Among 12 germanium-doped crystals that contain gallium, which has a substitution energy of 0.50 eV, within 0.10 eV? We calculate the substitution energy for one candidate after another with r2SCAN in the unnamed plane-wave code. For each candidate, the change in volume per atom from earlier calculations is:

| candidate | crystal structure | defect | change in volume (%) |
|---|---|---|---|
| Y2Ga8Cu | P4/mmm | Ge-doped, cell of 33 atoms | 0.2 |
| Ga2AgAsSe2 | I-4m2 | Ge-doped, cell of 30 atoms | 1.0 |
| GaIn3Te4 | I-42m | Ge-doped, cell of 32 atoms | -0.1 |
| Ga2InP3 | Cm | Ge-doped, −3.6% biaxial strain in the (11-20) plane, cell of 24 atoms | 0.7 |
| Zn2GaNO2 | Cmc2_1 | Ge-doped, cell of 36 atoms | 0.8 |
| Ti10Ga6C | P-31m | Ge-doped, cell of 51 atoms | -0.2 |
| VGaC2 | P3m1 | Ge-doped, cell of 32 atoms | -1.0 |
| Al4GaP5 | Imm2 | Ge-doped, cell of 30 atoms | 0.1 |
| InGaZnO4 | R3m | Ge-doped, cell of 28 atoms | 1.2 |
| AlGa | Pm | Ge-doped, cell of 32 atoms | 0.5 |
| LaGa2PtIr | Cmme | Ge-doped, cell of 30 atoms | -0.1 |
| AlGa3As2P2 | Cm | Ge-doped, cell of 32 atoms | 0.8 |

The choice is guided by a trend seen in earlier results for germanium-doped crystals that contain gallium: a larger change in volume per atom mostly comes with a higher substitution energy. For Ge-doped Ga2AgAsSe2, the first candidate, the calculation gives 1.69 eV. This result is too high. A crystal with a smaller change in volume per atom is tried next. That is Ge-doped Y2Ga8Cu, with a change in volume per atom of 0.2 %. It gives 0.22 eV. Drawing a straight line through the last two points gives a target change in volume per atom of about 0.4 %. The candidate closest to this is Ge-doped AlGa, with 0.5 %. It yields 0.53 eV. Ge-doped AlGa meets the target with 0.53 eV. The search took three runs.